Sought: a crystal among 14 single layers whose electron affinity is 5.15 eV, within 0.10 eV. The electron affinity is obtained with PBE in VASP 6.6.1, for one candidate at a time. For each candidate, the band gap had already been calculated. These values are collected in the table below.

| candidate | band gap (eV) |
|---|---|
| In2S3 | 1.1 |
| Pb3Br4Cl2 | 2.8 |
| CrIO | 0.2 |
| NiBr2 | 0.8 |
| Bi6Te6SeS2 | 0.9 |
| InBr | 2.4 |
| Bi2S2O | 1.0 |
| AlB2N3 | 3.8 |
| CuAuBr2O4 | 0.7 |
| ZrMoS4 | 0.0 |
| BiAsS3 | 1.0 |
| Al2BN3 | 3.2 |
| Hf6TeSe10S | 0.5 |
| HfMoSnS6 | 0.3 |

A trend known from earlier results for single layers was used: a larger band gap mostly goes with a smaller electron affinity. The first candidate is AlB2N3, and its electron affinity comes out as 1.62 eV. Since the value is too low, a candidate with a smaller band gap is chosen. NiBr2 (0.8 eV) gives 5.22 eV. The target of 5.15 eV is matched within the tolerance by this crystal, and the search was closed after two runs.